The task is to find which of 12 crystals with the rock-salt structure has a longitudinal speed of sound of 10.1 km/s, within 0.2 km/s. The longitudinal speed of sound is computed with optB88-vdW in CP2K, one candidate at a time.

Previous calculations provide the volume per atom for every candidate:

| candidate | volume per atom (Å³) |
|---|---|
| TaSi | 17.2 |
| VC | 9.1 |
| LaS | 25.6 |
| YS | 20.9 |
| TiN | 9.6 |
| LuS | 19.3 |
| GeS | 20.9 |
| ZrN | 12.3 |
| TiB | 11.7 |
| HfN | 11.6 |
| MgS | 18.0 |
| InN | 13.3 |

Among crystals with the rock-salt structure, a larger volume per atom has mostly gone with a lower longitudinal speed of sound in earlier results, and this guides which candidate to try next. The first candidate is LuS, and its longitudinal speed of sound comes out at 4.5 km/s. The result falls short, so we pick VC, with a smaller volume per atom of 9.1 Å³. Its result is 10.1 km/s. That result is within the tolerance, so this crystal is the one sought.